Which biaxial strain in the (110) plane puts the strain normal to the plane of Ti5C2N3 (I4/mmm) at 0.44 %, allowing 0.04 % either way? Runs with PBEsol in VASP provide the answer. The calculations could be run only at -1, -0.5, +0.5 and +1 %.

The first run, at +0.5 %, gives −0.20 %. So far the value is too low. Physics tells us that a crystal that is stretched in a plane usually gets thinner across it. That points the search toward −1 %. The run there gives 0.42 %. That is within the tolerance, so the search ends here.